The aim is to find the biaxial strain in the (0001) plane at which AlN (wurtzite) has a strain normal to the plane of -0.41 % within 0.07 %, using LAK calculations in VASP 6.6.1. Runs are available only at -1.5, -0.75, +0.75 and +1.5 %.

We begin at +1.5 % and obtain -0.76 %.
The result so far is too low. Since a crystal that is stretched in a plane usually gets thinner across it, the next run uses -0.75 %, which gives 0.36 %.
A straight line through the last two runs reaches the target at about +0.80 %. The nearest available setting, +0.75 %, gives -0.37 %.
This meets the target of -0.41 % within the allowed deviation. No further runs are needed.